This search covers 16 crystals that contain iron. The goal is a volume per atom of 11.30 Å³, within 0.02 Å³. Each candidate is calculated in turn with MEAM in LAMMPS. For every candidate, the mean atomic mass is already available. The list follows.

```
candidate           mean atomic mass (u)
FePd (CsCl type)                    81.1
Fe7Co (Im-3m)                       56.2
MnFe4Co3 (Pm)                       56.9
FeNi (CsCl type)                    57.3
MnFeCo3Ni3 (P-4m2)                  58.0
Fe2CoNi2 (I4mm)                     57.6
Mn5Fe4Co6Ni (Fmmm)                  56.9
Fe3CoNi2 (P4/mmm)                   57.3
Fe3Co2Ni (P2/m)                     57.3
Fe4Ni (I4/mmm)                      56.4
Fe2CoNi2 (P4/n)                     57.6
FeNi (C2/m)                         57.3
FeCoNi (P3m1)                       57.8
Fe3CoNi8 (C2/m)                     58.0
Mn2Fe3Co3 (R-3m)                    56.8
MnFeCoNi (P4mm)                     57.1
```

For crystals that contain iron, earlier data link mean atomic mass and volume per atom in opposite directions. A higher mean atomic mass mostly comes with a smaller volume per atom. The search follows this link. Candidate one is MnFeCo3Ni3. Its calculated volume per atom is 11.26 Å³. The last result is too low. A lower mean atomic mass should help, so Fe3CoNi2 (57.3 u) is calculated. It gives 11.47 Å³. The last result is too high. A higher mean atomic mass should help, so FeCoNi (57.8 u) is calculated. It gives 11.30 Å³. This crystal is the one that was searched for.